A target minimum direct gap among crystals that contain palladium

Among 9 crystals that contain palladium, we look for one with a minimum direct gap of 2.3 eV ± 0.1 eV. Candidates are calculated one by one with HSE06 in VASP 6.6.1. All calculations use structures relaxed earlier with PBE.

Each candidate's mean atomic mass, known in advance, is given below.

```
candidate,mean atomic mass (u)
Ba2NaLiPd2H6 (P-3m1),43.6
ZrPdSn (half-Heusler),105.5
CaPdBr6 (R-3),78.2
K2PdC2 (P-3m1),41.7
Rb2Pd3Se4 (Fddd),89.6
CaPdF6 (R-3),32.6
Li2PdH4 (I4/mmm),17.8
CaPdCl6 (R-3),44.9
Na2PdO6 (R-3),27.6
```

In earlier results for crystals that contain palladium, mean atomic masses and minimum direct gaps mostly move in opposite directions. A higher mean atomic mass thus suggests a smaller minimum direct gap. Li2PdH4 is calculated first and gives 3.3 eV. Since the value is too high, the next candidate has a higher mean atomic mass: CaPdCl6, with 44.9 u. Result: 2.4 eV. This matches the target of 2.3 eV, so this crystal is the one sought. The search ends after two runs.